Here the search runs over 16 crystals that contain hafnium, seeking a maximum zone-centre phonon frequency without LO shift of 284.12 cm⁻¹ within 20.00 cm⁻¹. We compute one candidate at a time, with SevenNet-0 in SevenNet. As a guide, the following table lists the mean atomic mass of each candidate, which is known beforehand.

| candidate | structure | mean atomic mass (u) |
|---|---|---|
| HfTiPb2O6 | Fm-3m | 73.7 |
| Hf5Al2C3 | R-3m | 98.2 |
| HfSiGeSnO8 | Imm2 | 43.8 |
| Hf3NbO8 | Pmm2 | 63.0 |
| HfCo2MoSi2 | Pmc2_1 | 74.7 |
| HfGeO4 | Pc | 52.5 |
| HfSi3C4 | P3m1 | 38.8 |
| Zr4HfS10 | I4/m | 57.6 |
| HfTi4N4 | I4/m | 47.3 |
| Hf3VO8 | Cmmm | 59.5 |
| Hf3Mo3C2N4 | P-3m1 | 75.3 |
| Hf2Al3Au3 | Amm2 | 128.6 |
| Hf2Nb3N5 | I4/mmm | 70.6 |
| HfNiIrSi2 | I-4m2 | 97.1 |
| HfSi2SnO8 | I-4 | 40.1 |
| Hf2P | P-62m | 129.3 |

For crystals that contain hafnium, previous results suggest that the maximum zone-centre phonon frequency without LO shift is mostly lower where the mean atomic mass is higher. The choice is guided by this.

The search begins with HfSiGeSnO8, which gives 828.46 cm⁻¹. The value exceeds the target, so we turn to a crystal with a higher mean atomic mass. For Hf2Al3Au3, at 128.6 u, the result is 280.58 cm⁻¹. The search is therefore over: this crystal meets the requirement.